This entry determines, by PET-OMAD-S calculations in UPET, the pressure at which LiLaTi2O6 (I-42m) attains a lattice parameter c of 7.6532 Å within 0.0050 Å. The available settings are limited to 0, 3, 6 and 9 GPa. No other settings can be run.

The first run, at 3 GPa, gives 7.7143 Å.

Because pressure usually shortens the lattice parameters, a value that is too high tells me which side to search. I choose 6 GPa and obtain 7.6824 Å.

A straight line through the last two runs reaches the target at about 8.7 GPa. The nearest setting available is 9 GPa, which gives 7.6513 Å.

This result lies close enough to 7.6532 Å, and the search ends after three runs.